Searching over the strain along [001] under uniaxial stress for a wanted uniaxial stress of Pd2Pt2Si3Ge (Pm)

The uniaxial stress of Pd2Pt2Si3Ge (Pm) depends on the strain along [001] under uniaxial stress. We look for the strain along [001] under uniaxial stress that gives −2.5 GPa, within 0.5 GPa. For this we run r2SCAN calculations in VASP 6.6.1. The calculations can be done only at -3, -1.5, +1.5 and +3 %.

At −3 %, the first run gives −5.2 GPa. The last result was too low. The next step follows from the fact that more stretching needs more tensile stress. We therefore try +1.5 %. The run gives 2.5 GPa. By a straight line through the last two points, the target lies at about −1.4 %. We run at −1.5 %, the nearest setting. This gives −2.6 GPa. The result agrees with −2.5 GPa within the tolerance. The search ends after three runs.